The biaxial strain in the (11-20) plane is sought at which Al2SbAs (R3m) has a maximum zone-centre phonon frequency without LO shift of 341.64 cm⁻¹ (tolerance 1.00 cm⁻¹). Runs are done with PET-OMAD-S in UPET. Calculations are restricted to the settings -1, 0, +1 and +2 %.

Starting at 0 %, the result is 349.66 cm⁻¹. Since the value is too high and one run does not show the trend, the next run is at +1 %. Result: 341.59 cm⁻¹.

This meets the target: at +1 % the value is 341.59 cm⁻¹, after two runs. Interpolation gives approximately +0.99 % for an exact value of 341.64 cm⁻¹.